Which crystal should we pick? The candidates are 10 crystals that contain lithium. The goal is a formation energy of −2.29 eV/atom, within 0.09 eV/atom. We compute the formation energy of each candidate separately, with MACE-MPA-0 in MACE.

Each candidate's volume per atom is known from earlier calculations. The table lists them.

<table>
<tr><th>candidate</th><th>structure</th><th>volume per atom (Å³)</th></tr>
<tr><td>Li4B2O5</td><td>C2/c</td><td>9.33</td></tr>
<tr><td>CaLi4N2</td><td>I4_1/amd</td><td>12.83</td></tr>
<tr><td>LiLaHfTiO6</td><td>F-43m</td><td>12.72</td></tr>
<tr><td>SrLi8MgB4O12</td><td>P2/m</td><td>10.25</td></tr>
<tr><td>Li4TiCO6</td><td>C2</td><td>10.42</td></tr>
<tr><td>LiNbO3</td><td>R3m</td><td>13.06</td></tr>
<tr><td>LiPt8</td><td>I4/mmm</td><td>15.16</td></tr>
<tr><td>Li4GaIn2Bi</td><td>R-3m</td><td>20.09</td></tr>
<tr><td>LiAgSn</td><td>P6_3/mmc</td><td>20.04</td></tr>
<tr><td>Li6CuCl8</td><td>Fm-3m</td><td>18.38</td></tr>
</table>

We can use a trend seen in crystals that contain lithium. Those with a larger volume per atom mostly have a higher formation energy.

We begin with LiPt8. Its calculated formation energy is −0.17 eV/atom. Since the value exceeds the target, the next candidate should have a smaller volume per atom. This is SrLi8MgB4O12, at 10.25 Å³, which yields −2.52 eV/atom. A linear estimate gives a volume per atom of about 10.73 Å³. We choose Li4TiCO6, whose volume per atom of 10.42 Å³ is the closest remaining. The calculation gives −2.31 eV/atom. We have found the crystal we were looking for. The search is over.